The question here is which biaxial strain in the (100) plane brings the mean nearest-neighbour distance of LiZrNbAg (Pmm2) to 2.695 Å, within 0.001 Å. We answer it with PBE calculations in VASP 6.6.1. Results can be obtained for -1, 0, +1 and +2 % and nothing in between.

At −1 %, the first calculation comes out at 2.689 Å.

The value so far is too low. Since stretching a crystal usually moves its atoms apart, the next setting to try is +1 %, which gives 2.696 Å.

With this result inside the tolerance, the search is complete after two runs.